### A screen of crystals with the wurtzite structure for a chosen bulk modulus

Among 11 crystals with the wurtzite structure, we look for a bulk modulus of 63 GPa within 5 GPa. Candidates are run one after another with MACE-MPA-0 in MACE 0.3.16. The table below lists the volume per atom for each candidate, as known from earlier calculations.

| candidate | volume per atom (Å³) |
|---|---|
| AlN | 10.68 |
| AcN | 25.06 |
| InAs | 29.74 |
| HgSe | 31.08 |
| ZrC | 15.16 |
| AlP | 20.80 |
| InBi | 39.30 |
| CdSe | 30.30 |
| ZnO | 12.42 |
| GaP | 20.99 |
| MgTe | 34.48 |

For crystals with the wurtzite structure, earlier results mostly pair a larger volume per atom with a lower bulk modulus. Candidates are picked with this in mind.

A first run on ZnO yields 131 GPa.

Too high. Moving to a larger volume per atom, we try AcN (25.06 Å³) and get 57 GPa.

The linear estimate from the last two results is a volume per atom of about 24.04 Å³. GaP, with 20.99 Å³, is nearest among those left and gives 81 GPa.

In short, no crystal was found for the target of 63 GPa after three runs. Judging by the results and the search rule, the volume per atom should lie between 20.99 Å³ and 25.06 Å³, and no candidate left untried lies there. The closest so far is AcN's 57 GPa.